**Which share of Ga replaced by In gives AlGa5P6 (Pm) the density I want**

To find the share of Ga replaced by In at which the density of AlGa5P6 (Pm) comes to 3.717 g/cm³, give or take 0.030 g/cm³, I did a series of PET-OMat-S runs in UPET. Runs are possible at 0, 40, 60, 80 and 100 % and at no other settings.

Starting at 80 %, I get 4.201 g/cm³. Since the result is too high and I could not yet tell which way to move, I tried 60 %: 4.101 g/cm³. Right direction, not far enough yet. Next is 0 %, giving 3.723 g/cm³. The target of 3.717 g/cm³ is met within the tolerance, and the search stops.